A beginner's guide to choosing among crystals that contain indium by band gap

We want to find, among 10 crystals that contain indium, a crystal with a band gap of 6.7 eV, allowing 0.2 eV either way. The band gap is calculated for one candidate after another with HSE06 in VASP 6.6.1. The geometry of each crystal comes from an earlier relaxation with PBEsol, a separate method. We already have the mean atomic mass for all the candidates, as listed here.

\begin{tabular}{lr}
\hline
candidate & mean atomic mass (u) \\
\hline
LiInF4 (Cmmm) & 33 \\
In3SbAsP (P3m1) & 95 \\
MnIn2AgSeS3 (Cm) & 71 \\
AlIn3As2P2 (Pm) & 73 \\
ScInO3 (R3m) & 42 \\
ScInBi2O6 (R-3) & 67 \\
YScInN3 (Imm2) & 48 \\
K2InAgBr6 (Fm-3m) & 78 \\
ScInO3 (P3m1) & 42 \\
AlGaIn4P6 (Cm) & 62 \\
\hline
\end{tabular}

Earlier results tell us something helpful about crystals that contain indium: those with a higher mean atomic mass mostly have a smaller band gap. We let this guide the search.

Starting with MnIn2AgSeS3, we get a band gap of 0.0 eV. Since the value falls short, we look for a lower mean atomic mass. LiInF4 has 33 u, and its result is 6.6 eV. This lies within the tolerance, so the search ends with this crystal.